## Finding the right pressure for the lattice parameter a of TiSi2 (Fddd)

At what pressure does the lattice parameter a of TiSi2 (Fddd) reach 4.8487 Å, within 0.0040 Å? Calculations with optB88-vdW in SIESTA 5.4.2 answer the question. The calculations could be run only at 0, 2, 4 and 6 GPa.

The first run, at 2 GPa, gives 4.8246 Å.

The value stands too low at this point. Because pressure usually shortens the lattice parameters, the right move is clear. The search goes to 0 GPa. There it finds 4.8498 Å.

The value at 0 GPa is 4.8498 Å, close enough to 4.8487 Å. The whole search needed two runs.